**Which biaxial strain in the (010) plane yields the wanted mean nearest-neighbour distance in TiCl2F2 (Cmmm)**

The goal is the biaxial strain in the (010) plane at which TiCl2F2 (Cmmm) has a mean nearest-neighbour distance of 2.0584 Å, to within 0.0010 Å. Each run uses rev-vdW-DF2 in VASP 6.6.1. Calculations can be done for -1, -0.5, 0, +0.5 and +1 % and for no other setting.

Start at 0 %. This gives 2.0642 Å. The value so far is too high. Since stretching a crystal usually moves its atoms apart, the next setting is −0.5 %. It gives 2.0590 Å. With 2.0590 Å, the run at −0.5 % meets the target of 2.0584 Å. In total, two runs were needed.